Calculations with r2SCAN, run in VASP, were set up to find the biaxial strain in the (001) plane at which the band gap of NaAlSi2O6 (C2/c) reached 6.472 eV, give or take 0.020 eV. Only a fixed set of settings was available for the simulations: -1.5, -0.75, 0, +0.75 and +1.5 %.

Starting at 0 %, the calculation returned 6.357 eV.
The value was below the target, but one run gave no direction, so the next was made at -0.75 %, giving 6.462 eV.
The value was within the tolerance of the target, which ended the search after two runs.